Finding a crystal with a chosen minimum direct gap among crystals that contain arsenic

Out of 11 crystals that contain arsenic, I looked for one with a minimum direct gap of 1.626 eV, within 0.200 eV. Each candidate was calculated in turn using rVV10 in VASP. The crystal structures had already been relaxed with PBEsol before these calculations were done. Below is a table of the candidates with their mean atomic mass, which is already known.

```
candidate,structure,mean atomic mass (u)
KAsF6,R-3,29
CsAsF6,R-3m,40
Ga6SbAsP4,Cm,62
Al6SbAsP4,Cm,40
Al4GaAs5,R3m,55
Al2SbAs,P-4m2,63
Ga2AsN3,Imm2,43
NaAsF6,R-3,26
LiAsF6,R-3,24
Ga3AsP2,Imm2,58
Al3AsP2,Imm2,36
```

In earlier results for crystals that contain arsenic, the mean atomic mass and the minimum direct gap mostly move in opposite directions, with a higher mean atomic mass going with a smaller minimum direct gap, and this guided the choice. I began with Al6SbAsP4, which gives 1.145 eV. The result falls short of the target, so Al3AsP2 was chosen for its lower mean atomic mass (36 u). It gives 1.593 eV. The result is within the tolerance of the target, which means this is the crystal being looked for. The search took two runs.